## Selecting among crystals that contain indium a crystal with a chosen band gap

We wish to identify which of 13 crystals that contain indium comes within 0.10 eV of a band gap of 1.81 eV. Each candidate is calculated separately in the unnamed plane-wave code with HSE06+D3(BJ)-ATM. Before these calculations were made, the structures were relaxed with PBEsol. The table below gives the mean atomic mass of each candidate, which is known in advance.

```
candidate      structure  mean atomic mass (u)
Sc4GaInN6             Pm                  37.4
ScGa2InO6             P1                  39.5
YSc4InN6              Pm                  39.0
Ga2In2Bi2SbAs        R3m                 123.0
AlGa2In3Sb6         C222                 103.5
GaIn3As4             R3m                  89.2
GaInBiAs             R3m                 117.1
GaIn3N4              R3m                  58.8
In2O3               Pbcn                  55.5
Al3Ga2InN6            Cm                  34.9
In6SbAs2P3          P31m                  87.8
InAlN2               R3m                  42.5
GaInCu2O4          P-3m1                  47.0
```

Among crystals that contain indium, a higher mean atomic mass has mostly gone together with a smaller band gap in earlier results. This helps us decide which candidate to try next.

1. For the first run we choose Al3Ga2InN6, and obtain 3.24 eV.
2. Because this is too high, the next run is for GaIn3N4, a crystal with a higher mean atomic mass (58.8 u). It yields 0.81 eV.
3. From a straight line through the last two results we estimate a mean atomic mass of about 49.0 u. The best match among the remaining crystals is GaInCu2O4 (47.0 u), for which we find 1.81 eV.

This crystal therefore meets the target of 1.81 eV, and the search is complete. It took three runs.